We want to find, among 13 crystals that contain carbon, a crystal whose maximum zone-centre phonon frequency without LO shift is 715 cm⁻¹, allowing 20 cm⁻¹. The maximum zone-centre phonon frequency without LO shift is calculated for one candidate after another with PBEsol in VASP. The following table lists the mean nearest-neighbour distance for each candidate, taken from earlier calculations.

| candidate | mean nearest-neighbour distance (Å) |
|---|---|
| Ca2HgC3N6 (C2/m) | 1.5346 |
| Ta2VC3 (I4/mmm) | 2.1316 |
| SiC (R-3m) | 1.7509 |
| TaC (P6_3/mmc) | 2.1260 |
| AlWPC (P3m1) | 2.1027 |
| ZrC (rock salt) | 2.3358 |
| GaW3C (Pm-3m) | 2.2299 |
| ZrC (P6_3mc) | 2.1716 |
| Ti2Mo2CN (I-4m2) | 2.0154 |
| Li2Mg2CS (P4mm) | 2.1956 |
| ZrHf2CN2 (I4mm) | 2.2576 |
| TiC (P6_3mc) | 2.0232 |
| ZrVCN (R3m) | 2.1443 |

Among crystals that contain carbon, a larger mean nearest-neighbour distance has mostly gone with a lower maximum zone-centre phonon frequency without LO shift in earlier results. We use this to decide which candidate to try.

First we calculate ZrC (P6_3mc) and obtain 656 cm⁻¹. That is too low, so we turn to a crystal with a smaller mean nearest-neighbour distance: ZrVCN, whose mean nearest-neighbour distance is 2.1443 Å. It gives 662 cm⁻¹. Too low. The next candidate, AlWPC, has a smaller mean nearest-neighbour distance of 2.1027 Å and gives 640 cm⁻¹. AlWPC did not behave as the rule of thumb predicts, since its result moved away from the target. So the mean nearest-neighbour distance is not everything, and we continue. Since the value is too low, we pick a candidate with a smaller mean nearest-neighbour distance. That is TiC, at 2.0232 Å, which yields 707 cm⁻¹. This is the crystal we were looking for, and the search ends here.